### Search among crystals of space group P2_1 for a target band gap

This memo sets out a search among 9 crystals of space group P2_1 for a band gap of 2.54 eV within 0.10 eV, calculating one candidate at a time with PBE in Quantum ESPRESSO 7.5. The mean nearest-neighbour distance of each candidate is known from earlier calculations and is listed below.

\begin{tabular}{lr}
\hline
candidate & mean nearest-neighbour distance (Å) \\
\hline
YTaO4 & 2.038 \\
YAlGaN3 & 1.973 \\
KBiP2Se6 & 2.392 \\
Al2GaSbN2 & 2.066 \\
Al2GaPN2 & 2.004 \\
Co2SiGe & 2.339 \\
MnCrSi2 & 2.307 \\
AlPO4 & 1.573 \\
Al2GaAsN2 & 2.024 \\
\hline
\end{tabular}

The selection draws on earlier results for crystals of space group P2_1, in which a larger mean nearest-neighbour distance has mostly been accompanied by a smaller band gap.

First candidate: KBiP2Se6, giving a band gap of 1.79 eV.

This is below the target, so a crystal with a smaller mean nearest-neighbour distance was chosen next: MnCrSi2, whose mean nearest-neighbour distance is 2.307 Å. It gives 0.00 eV.

Contrary to the rule of thumb, MnCrSi2 took the value further from the target, which shows that more than the mean nearest-neighbour distance is involved. Next comes YAlGaN3, chosen for its smaller mean nearest-neighbour distance of 1.973 Å because the last result was too low, and it yields 2.49 eV.

The result lies within tolerance of the target of 2.54 eV, so the search closes with this crystal.